Using GPAW 26.7.0 and PBE, a series of runs was performed on Ge (P6_3/mmc) to locate the biaxial strain in the (0001) plane at which its density equals 4.93 g/cm³ within 0.02 g/cm³. Calculations are available only at -2.4, -1.2, 0, +1.2 and +2.4 %.

At 0 %, the initial calculation yields 5.03 g/cm³.
So far the value is too high. It is known that stretching a crystal usually lowers its density. The search therefore continues with +1.2 %, and the result is 4.94 g/cm³.
As this lies within the tolerance around the target value, 4.93 g/cm³, the search stops here after two runs.